This entry finds the thickness of a film with (100) faces at which the band gap of ThSO (P4/nmm) reaches 2.909 eV, within 0.070 eV. Calculations with r2SCAN in the unnamed plane-wave code supply each value. Runs are possible at 3.9, 5.9, 7.9 and 9.8 Å only.

The search begins at 7.9 Å, which yields 2.597 eV. That falls short of the target. To learn which way to go, a second run at 5.9 Å follows and returns 2.904 eV. This meets the target of 2.909 eV within the tolerance, so no further run follows.